**Finding the biaxial strain in the (0001) plane that gives Bi2Te3 (R-3m) the wanted band gap**

For Bi2Te3 (R-3m), the aim was to find the biaxial strain in the (0001) plane at which the band gap reaches 0.156 eV, to within 0.006 eV. The calculations were made with WC in FLEUR MaX-R8.1. For the structures themselves, I relied on an earlier relaxation with PBE+D3(BJ). Only the settings -1.5, -0.75, 0 and +0.75 % can be run, and no values in between.

I began at 0 %, which gave 0.190 eV. The result is too high, but a single run cannot indicate the direction. A second run at −1.5 % gave 0.269 eV. On a straight line through the two latest runs, the target falls at about +0.65 %. The run at +0.75 %, the closest available, gave 0.153 eV. With this result the target is met within the tolerance, after three runs.

I have collected all of these runs in the following table, in chronological order.

| strain (%) | band gap (eV) |
|---|---|
| 0 | 0.190 |
| −1.5 | 0.269 |
| 0.75 | 0.153 |